The question is which of 9 point defects in crystals that contain titanium reaches a maximum gap near the Fermi level of 1.345 eV, within 0.060 eV. Each candidate is calculated in turn, with r2SCAN in VASP 6.6.1.

Table: distance to the site's neighbours for each candidate, from earlier calculations.

```
candidate    crystal structure                      defect  mean distance to neighbours (Å)
Ti4Co4SbAs3              P-43m  Ta-doped, cell of 24 atoms                             2.45
TiSn4S10                     –               10% Cl, sheet                             2.66
TiVO3                      R3c                      25% Pb                             2.50
Zr2HfTiO8                 Cmmm   P-doped, cell of 24 atoms                             2.47
HfTiO4                  Pmc2_1  Zr-doped, cell of 24 atoms                             2.03
Zr3TiO8                  I-42m  Bi-doped, cell of 24 atoms                             2.18
TiSnS4                     I-4  Ga-doped, cell of 30 atoms                             2.28
TiSn3SeS7                   Cm  In-doped, cell of 24 atoms                             2.63
Ti5SiN8                    I-4  Al-doped, cell of 28 atoms                             1.87
```

Among point defects in crystals that contain titanium, a larger distance to the site's neighbours mostly goes with a smaller maximum gap near the Fermi level, according to earlier results. We use this to choose the next candidate.

Start with TiSn4S10 with 10% Cl. The run gives 1.062 eV.

The last result is too low, so the search moves to a smaller distance to the site's neighbours. In-doped TiSn3SeS7 (2.63 Å) gives 0.724 eV.

In-doped TiSn3SeS7 moved the value away from the target, against the rule of thumb. The distance to the site's neighbours alone does not decide the result. The search continues. Because the last value is too low, Ta-doped Ti4Co4SbAs3 is chosen next for its smaller distance to the site's neighbours of 2.45 Å, yielding 1.321 eV.

This crystal is the one sought. The search ends.